I went looking among 11 sheets that contain titanium for one with a work function of 5.720 eV (tolerance 0.030 eV), running VASP with PBE on one candidate after another.

I already had the mean nearest-neighbour distance of every candidate from previous calculations, listed below.

| candidate | mean nearest-neighbour distance (Å) |
|---|---|
| HfTiSe2S2 | 2.51 |
| TiReS4 | 2.39 |
| HfTiSe4 | 2.60 |
| Ti2ReSn2Se10 | 2.58 |
| TiCl3 | 2.43 |
| TiSnPTe2 | 2.72 |
| TiTa4S10 | 2.46 |
| ZrTiTaS6 | 2.47 |
| ZrHfTiSe6 | 2.62 |
| ZrTiTe2Se2 | 2.68 |
| TiVS4 | 2.38 |

Earlier results for sheets that contain titanium show that those with a larger mean nearest-neighbour distance mostly have a smaller work function, so I used that to guide my choice.

I started with Ti2ReSn2Se10, whose work function came out at 5.527 eV. That was too low. I tried HfTiSe2S2 next, with a mean nearest-neighbour distance of 2.51 Å, which is smaller, and found 5.522 eV. With HfTiSe2S2 I ended up further from the target, which the rule of thumb didn't predict. Other factors besides mean nearest-neighbour distance must matter. I kept going. As the last result was too low, the search moved to a smaller mean nearest-neighbour distance and took TiCl3 (2.43 Å), giving 5.175 eV. The result for TiCl3 moved away from the target, against the rule of thumb, so the mean nearest-neighbour distance clearly isn't all that counts. I carried on with the search. As the last result was too low, the search moved to a smaller mean nearest-neighbour distance and took TiVS4 (2.38 Å), giving 5.709 eV. That makes this the crystal I was after, matching 5.720 eV closely enough.